Among 10 crystals that contain hafnium, we search for a band gap of 1.953 eV, with a tolerance of 0.100 eV. The band gap is calculated for one candidate after another, with r2SCAN in VASP. Before these calculations, the structures had been relaxed with a different method, PBE. The table below gives the known mean atomic mass of every candidate.

| candidate | mean atomic mass (u) |
|---|---|
| HfO2 (P2_1/c) | 70.16 |
| HfWSe4 (Pc) | 113.04 |
| Sr3Hf3Al2C2 (P-4m2) | 87.63 |
| HfSi5N8 (Pm) | 30.78 |
| HfTiO4 (I-4m2) | 48.39 |
| HfTiGe2O6 (Pmm2) | 46.76 |
| Hf3Ti4NbSi8 (Pmm2) | 65.28 |
| HfGeO4 (P-42_1m) | 52.52 |
| HfSnS4 (I4_1/a) | 70.91 |
| Hf4Ru2BN (P-3m1) | 117.61 |

Among crystals that contain hafnium, a higher mean atomic mass mostly goes with a smaller band gap. This is known from earlier results. It guided my choice. First we calculate Hf4Ru2BN. It gives 0.000 eV. The value is too low, so the next crystal needs a lower mean atomic mass. We try HfSnS4 (70.91 u) and get 0.490 eV. That value is too low. We move to a lower mean atomic mass and take HfTiGe2O6, whose mean atomic mass is 46.76 u. The result is 1.894 eV. It meets the target within the tolerance. The search needed three runs to find this crystal.